## Search over biaxial strain in the (001) plane for a target minimum direct gap of GeSnO4 (P2/c)

The question was at which biaxial strain in the (001) plane the minimum direct gap of GeSnO4 (P2/c) reached 1.27 eV, within 0.02 eV. I answered it with calculations using PBE in VASP. The calculations could only be run at -2, -1, 0, +1 and +2 %.

The starting point was 0 %, and the run there gave 1.22 eV. The result fell short of the target, and I did not yet know which way to go, so I ran +2 % next to find out. It gave 0.96 eV. The step had been in the wrong direction, so I turned around and ran −1 % on the other side. That gave 1.33 eV. I stopped once it was clear that no setting would work. −1 % and 0 % are neighbours, and their results enclosed 1.27 eV, but neither came within the tolerance. A straight line through the two results crosses the target at about −0.5 %. The closest actual result was 1.22 eV, for 0 %.